Finding the biaxial strain in the (001) plane that gives KLaTi2O6 (Amm2) a chosen density

For KLaTi2O6 (Amm2), the task is to find the biaxial strain in the (001) plane at which the density equals 4.94 g/cm³ to within 0.01 g/cm³. The runs below are PW91 calculations done in SIESTA 5.4.2. Calculations are available at -0.5, 0, +0.5 and +1 % and at no other settings.

The first run, at 0 %, gives 5.01 g/cm³. To correct a value that is too high, we use the fact that stretching a crystal usually lowers its density. This leads to +0.5 %, and the run gives 4.98 g/cm³. From the last two runs, a linear estimate gives about +1.17 %. The run at +1 %, the nearest setting available, yields 4.94 g/cm³. This is within the tolerance, so the search ends after three runs.